The target is a surface energy of 0.695 J/m² for PtBi2 (I4/mmm), with a tolerance of 0.004 J/m². The thickness of a film with (100) faces is varied, and each setting is calculated with PBEsol in VASP. Only the values 5.1, 6.8, 8.5 and 10.2 Å can be sampled in the calculations.

The search begins at 5.1 Å, which gives 0.797 J/m².

Run one used the outermost setting, and the value came out too high. The remaining settings are all on one side. The search moved to 6.8 Å. This run gave 0.702 J/m².

Not far enough yet. Continuing in the same direction, the run at 8.5 Å gives 0.693 J/m².

The value is within the tolerance. No further runs are needed. The search took three runs.